For Ta2NbN3 (P-6), the biaxial strain in the (0001) plane was sought at which the density equalled 11.938 g/cm³ to within 0.030 g/cm³. The density was calculated with PBEsol using VASP. No settings other than -1.5, -0.75, 0, +0.75 and +1.5 % could be used for the runs.

A first calculation was carried out at 0 % and gave 12.223 g/cm³. The current value was too high, and because stretching a crystal usually lowers its density, the search turned to the side this implied. At +0.75 % the result was 12.086 g/cm³.

Drawing a straight line through the two most recent results gave an estimate of about +1.56 %. At +1.5 %, the nearest setting available, the value was 11.947 g/cm³. This value satisfied the tolerance set for the target, and the search finished after three runs in total.

The runs were made in the order shown in the table below.

| strain (%) | density (g/cm³) |
|---|---|
| 0 | 12.223 |
| 0.75 | 12.086 |
| 1.5 | 11.947 |